For TaAl3 (I4/mmm), the aim was to find the pressure at which the density reaches 7.4 g/cm³, to within 0.1 g/cm³. The calculations were made with SCAN in GPAW. Only the settings 0, 4, 8 and 16 GPa can be run, and no values in between.

A first run at 16 GPa gave a value of 7.7 g/cm³.

It is known that pressure raises the density. As the value was too high, the next run used 4 GPa, and the result was 7.2 g/cm³.

A linear estimate from the last two runs places the target at about 8.8 GPa. I ran the nearest available setting, 8 GPa, and obtained 7.4 g/cm³.

As this is within the tolerance, no further runs were needed. The search took three runs in total.

For completeness, the table below gives every run, in the order in which it was carried out.

```
pressure (GPa),density (g/cm³)
16,7.7
4,7.2
8,7.4
```